## Finding the pressure at which ZrVSe2S2 (P-3m1) reaches a chosen density

For ZrVSe2S2 (P-3m1), the question is what pressure gives a density of 5.028 g/cm³, within 0.020 g/cm³. Runs at different settings were calculated in VASP 6.6.1 with rev-vdW-DF2. No settings other than 0, 1, 2 and 3 GPa can be used in the calculations.

Starting at 1 GPa, the calculated value is 4.901 g/cm³. The current result is too low. From physics it is known that pressure raises the density. Following this, the next run used 3 GPa and gave 5.125 g/cm³. A linear estimate from the last two runs gives about 2.1 GPa. The next run is therefore made at 2 GPa, the nearest available setting, and gives 5.019 g/cm³. This is within the tolerance of the target, so the search ends here.